### Which of the films that contain gallium meets a set ionisation energy

Which of 10 films that contain gallium has an ionisation energy of 5.43 eV, within 0.05 eV? We calculate the ionisation energy one candidate at a time with PBE+D3(BJ) in VASP. Prior to these calculations, each structure was relaxed using PBE.

The table below lists the band gap for each candidate, as known from earlier calculations.

```
candidate          crystal structure    film  band gap (eV)
CsGaS2(001)                     C2/c   8.3 Å           2.58
Ga2O3(0001)                     R-3c   9.1 Å           2.62
GaAs(110)                zinc blende  18.3 Å           0.62
Ga2SbAs(11-20)                   R3m   8.5 Å           0.76
GaAlAs2(11-20)                   R3m   4.1 Å           1.74
Cs2GaAgCl6(11-20)              P-3m1  14.8 Å           2.29
Ga4InAs5(100)                   Imm2   8.3 Å           1.04
GaInSb2(11-20)                   R3m  11.4 Å           0.46
AgGaS2(110)                    I-42d   6.1 Å           1.90
GaAlN2(010)                       Cm   7.9 Å           2.07
```

The choice is guided by earlier results for films that contain gallium: where the band gap is larger, the ionisation energy is mostly higher as well.

First up is GaAlN2(010): 5.70 eV. Too high. Moving to a smaller band gap, we try GaAlAs2(11-20) (1.74 eV) and get 5.42 eV. That matches the target of 5.43 eV, and the search among crystals stops here.